Step by step: choosing the pressure for a wanted volume per atom in LiBS2 (R3m)

For LiBS2 (R3m), we looked for the pressure at which the volume per atom was 14.2 Å³, give or take 0.1 Å³. We ran PBE in GPAW 26.7.0 at one setting after another. We could only run calculations at 0, 2, 4, 6 and 8 GPa, so we limited the search to these settings.

We began with a run at 8 GPa, which gave 13.8 Å³. At this point the value was too low. We knew that pressure lowers the volume per atom, so we chose 4 GPa as the next setting, on the side that this pointed to. It gave 14.5 Å³. A straight line through the last two runs reached the target at about 5.7 GPa. The nearest setting available was 6 GPa, which gave 14.2 Å³. That was close enough, and the search ended here.